Screening crystals of four elements for a target minimum optical phonon frequency

Among 11 crystals of four elements, we look for a minimum optical phonon frequency of 66.40 cm⁻¹, allowing 4.00 cm⁻¹. Candidates are calculated one after another with PET-MAD-S 1.6 in UPET 0.3.1.

Earlier calculations provide the following bulk moduli for the candidates.

\begin{tabular}{lrr}
\hline
candidate & structure & bulk modulus (GPa) \\
\hline
CsRbGe2Cl6 & Pm & 10.67 \\
Al3GaInAs5 & R3m & 64.34 \\
InCu3Ag2Sn2 & Pm & 80.14 \\
Pb6Te3Se2S & C2/m & 44.04 \\
Y3Sc3AlN7 & Cm & 160.98 \\
BaGaGeF & P4/nmm & 44.47 \\
ZrTi2Cd2Sn2 & Fmmm & 94.70 \\
Na2SrPbS4 & I-42m & 30.31 \\
InBH4S & F-43m & 57.04 \\
NbZn2BAs4 & I-4 & 76.39 \\
Nb2Mo2As3C & P3m1 & 186.07 \\
\hline
\end{tabular}

We are guided by a trend from earlier results for crystals of four elements: a higher bulk modulus mostly comes with a higher minimum optical phonon frequency.

Starting with Al3GaInAs5, we obtain a minimum optical phonon frequency of 41.56 cm⁻¹. The value is too low, and ZrTi2Cd2Sn2, having a higher bulk modulus of 94.70 GPa, is therefore examined. It gives 65.57 cm⁻¹. This crystal fits the search, and no further candidates need to be checked.